The question addressed here is what strain along [0001] under uniaxial stress gives Hf4TiC2N3 (R3m) a uniaxial stress of -5.069 GPa, within 0.500 GPa. It is answered by a sequence of PET-MAD-S 1.6 calculations in UPET. Calculations are available only at the following settings: -1.5, -0.75, +0.75 and +1.5 %.

The search begins at +1.5 %, where the result is 5.124 GPa. So far the result is too high. It is known that more stretching needs more tensile stress. The search therefore moves to -0.75 %, which yields -2.595 GPa. Linear estimation from the two latest results suggests a setting of about -1.47 %. The nearest one available, -1.5 %, returns -5.172 GPa. This is close enough to the target of -5.069 GPa to satisfy the tolerance. The search therefore ends, having required three runs.